## Finding the biaxial strain in the (11-20) plane at which ScAlO3 (R32) reaches a target in-plane stress

The task is to bring the in-plane stress of ScAlO3 (R32) to -4.2 GPa, within 0.6 GPa, by changing the biaxial strain in the (11-20) plane. Each run is a PBEsol calculation in Quantum ESPRESSO 7.5. The available settings are -1.5, -0.75, +0.75 and +1.5 %. Runs at any other setting are not possible.

The first run, at +0.75 %, gives 2.6 GPa. With the value too high, and knowing that more stretching needs more tensile stress, we choose -1.5 %. This run gives -5.8 GPa. A straight line through the last two runs reaches the target at about -1.07 %. The nearest available setting is -0.75 %. It gives -2.8 GPa. We end with the pair -1.5 % and -0.75 %. They are neighbours, and their results lie on either side of -4.2 GPa. Neither is within the tolerance. The closer one is -0.75 %, at -2.8 GPa. Along a straight line between the two results, the target would be reached at about -1.10 %.